## Search over share of S replaced by Te for a target mean nearest-neighbour distance of WMoSeS3 (single layer)

At which share of S replaced by Te does the mean nearest-neighbour distance of WMoSeS3 (single layer) reach 2.66 Å, within 0.01 Å? CHGNet 0.3.0 calculations in the chgnet package answer this. The answer is limited to the computed settings, which are 0, 33.3, 66.7 and 100 %.

A first calculation at 33.3 % yields 2.49 Å. The value is below the target. With one point the direction is unknown, so the next run is at 100 %, giving 2.66 Å. This is within the tolerance of the target, and the search ends after two runs.